## Which of the crystals that contain chlorine has the wanted refractive index

The question is which of 11 crystals that contain chlorine has a refractive index of 1.60, within 0.04. The refractive index is calculated for one candidate at a time, with PBEsol in Quantum ESPRESSO.

For each candidate, earlier calculations provide the band gap. The table collects these values.

| candidate | structure | band gap (eV) |
|---|---|---|
| AgCl | CsCl type | 0.45 |
| Cs3NaCl4 | Pm-3m | 4.07 |
| Cs2NaInCl6 | Fm-3m | 3.09 |
| CsRb3Cl4 | Im-3m | 4.93 |
| RbCl | rock salt | 4.90 |
| K4I3Cl | Pm-3m | 4.07 |
| SrClF | P4/nmm | 5.73 |
| Ca2NCl | R-3m | 2.25 |
| Sr2BN2Cl | R-3m | 2.42 |
| Cs2NaLaCl6 | Fm-3m | 5.08 |
| Ag5PS4Cl2 | Amm2 | 1.34 |

For crystals that contain chlorine, earlier results link band gap and refractive index. When the band gap is larger, the refractive index is mostly lower. This guides the search.

The first candidate is RbCl. Its refractive index comes out at 1.55.

This result is too low. A crystal with a smaller band gap is tried next. That is Cs3NaCl4, with a band gap of 4.07 eV. It gives 1.58.

This is within the tolerance of the target. This crystal is the one we were looking for.